Aim: find the thickness of a film with (110) faces at which Al2AsP (Pmn2_1) has a minimum direct gap of 1.842 eV (tolerance 0.020 eV). Method: PW91, run in VASP. Before these runs the structures were relaxed with a different method, r2SCAN. The available settings are 3.4, 6.8, 10.2 and 13.6 Å. No runs are possible between or beyond them.

Began at 3.4 Å and got 2.703 eV.

An end setting was used first and its value is too high. Only one side is left to search, and 6.8 Å comes next, with 1.875 eV.

Moving on in the same direction to 13.6 Å, since the last step fell short, gives 1.770 eV.

Target bracketed by 6.8 Å and 13.6 Å. Run at 10.2 Å in between gives 1.835 eV.

That meets the target of 1.842 eV within tolerance. No further runs needed.